Target volume per atom of SiGe2Pb (Pmm2): scan over strain along [100] under uniaxial stress

Calculations with PBEsol in VASP 6.6.1 were run for SiGe2Pb (Pmm2) to find the strain along [100] under uniaxial stress giving a volume per atom of 26.094 Å³, within 0.020 Å³. Calculations were possible only at -1.6, -0.8, 0, +0.8 and +1.6 %, so the search was restricted to these settings.

At 0 %, the first calculation gave 25.985 Å³. Because stretching a crystal usually gives it more volume, a value that was too low pointed towards +1.6 %. The run at +1.6 % gave 26.183 Å³. The last two runs, joined by a straight line, pointed to about +0.88 %. The next run was therefore made at +0.8 %, the nearest available setting, and gave 26.085 Å³. This was close enough to the target, and we stopped the search at that point.